Finding a target Fermi velocity within crystals of three elements

Among 10 crystals of three elements, I search for a Fermi velocity of 4.44 ×10⁵ m/s within 0.20 ×10⁵ m/s, using PBE in Quantum ESPRESSO for one candidate after another. I used structures that had been relaxed beforehand with LDA. The mean atomic mass of each candidate is already known and is listed below.

\begin{tabular}{lr}
\hline
candidate & mean atomic mass (u) \\
\hline
In2CoNi (P4/mmm) & 86.82 \\
TiMoN2 (P-3m1) & 42.96 \\
NiIrSi2 (P4mm) & 76.77 \\
PdPTe (Cm) & 88.33 \\
VBC (P-6m2) & 24.59 \\
NiPtSi2 (P4mm) & 77.49 \\
CaCuO2 (P4/mmm) & 33.91 \\
Nb2AsP (Imm2) & 72.93 \\
In2SbP (Cm) & 95.59 \\
CuPbO2 (P4/mmm) & 75.69 \\
\hline
\end{tabular}

I chose candidates with this in mind: among crystals of three elements, earlier results show that the Fermi velocity is mostly higher where the mean atomic mass is higher.

Starting with TiMoN2, I obtain a Fermi velocity of 3.70 ×10⁵ m/s.

Since the value is below the target, I choose Nb2AsP, whose mean atomic mass is higher at 72.93 u. Its result is 3.37 ×10⁵ m/s.

The result for Nb2AsP moved away from the target, against the rule of thumb, so the mean atomic mass is not all that counts. I continue the search. To bring the value up, I pick PdPTe, with a higher mean atomic mass (88.33 u), and get 7.58 ×10⁵ m/s.

A straight line through the last two results puts the target at a mean atomic mass of about 76.84 u. Of the remaining candidates, NiIrSi2 comes nearest (76.77 u), and it gives 4.41 ×10⁵ m/s.

NiIrSi2 meets the target with 4.41 ×10⁵ m/s, after four runs.